## Dependence of the transverse strain of GeSn (Imm2) on the strain along [010] under uniaxial stress

For GeSn (Imm2), the strain along [010] under uniaxial stress is varied until the calculated transverse strain equals 0.672 % within 0.060 %. All runs use MACE-MPA-0 in MACE 0.3.16. Calculations are available only at the settings -2, -1, +1 and +2 %.

The first run, at +1 %, gives -0.318 %. The value so far is too low. Since a crystal that is stretched in one direction usually shrinks across it, the next run used -1 %, which gave 0.315 %.

A straight line fitted to the previous two runs crosses the target at about -2.1 %. The next calculation uses the closest available setting, -2 %, and yields 0.640 %. This is close enough to the target of 0.672 %, and the search stops.